### Finding a target change in volume per atom in point defects in crystals that contain silver

We search 12 point defects in crystals that contain silver for one with a change in volume per atom of 3.899 %, within 0.200 %. Each candidate is calculated separately with r2SCAN in VASP.

Earlier calculations provide the following values of distance to the site's neighbours for the candidates.

| candidate | crystal structure | defect | mean distance to neighbours (Å) |
|---|---|---|---|
| AlAgSiO4 | I-4 | B-doped, cell of 35 atoms | 1.48 |
| AlAgAs2P2 | C2 | Si-doped, cell of 24 atoms | 2.38 |
| In3AgP2Te2 | P-4m2 | Ge-doped, cell of 32 atoms | 2.60 |
| Al4Ni2AgRu | R-3m | 25% Si | 2.71 |
| AlAgO2 | R-3m | Sc-doped, cell of 28 atoms | 2.08 |
| Na3In2Ag | Fd-3m | Mg-doped, cell of 24 atoms | 3.01 |
| In2Ag9Au | P4/mmm | Pb-doped, cell of 24 atoms | 3.01 |
| Ag3Sb | Pmm2 | 16.7% Cd | 3.06 |
| MgCd4Ag5 | P4/mmm | 20% Pd | 3.02 |
| Ag2Se | P2_12_12_1 | Pb-doped, cell of 24 atoms | 3.22 |
| MnAgPO4 | P-1 | Si-doped, cell of 28 atoms | 1.64 |
| Mg2InAgTe4 | I-42m | Ga-doped, cell of 32 atoms | 2.65 |

For point defects in crystals that contain silver, those with a larger distance to the site's neighbours mostly have a larger change in volume per atom. We use this to choose the next candidate.

The search begins with Ga-doped Mg2InAgTe4. The result is −1.270 %. Below target. Pb-doped Ag2Se has a larger distance to the site's neighbours, 3.22 Å, and gives 4.086 %. The result meets the target of 3.899 %, so this is our crystal.